For Nb5N6 (P6_3/mcm), find the biaxial strain in the (11-20) plane that gives a density of 7.22 g/cm³, within 0.02 g/cm³. Method PET-MAD-S 1.6, program UPET. The settings are limited to -2, -1, 0, +1 and +2 %.

At 0 % the result is 7.43 g/cm³.

Value too high. Because stretching a crystal usually lowers its density, the search moves to +2 %. Result: 7.23 g/cm³.

The target of 7.22 g/cm³ is met within tolerance, so the search stops here.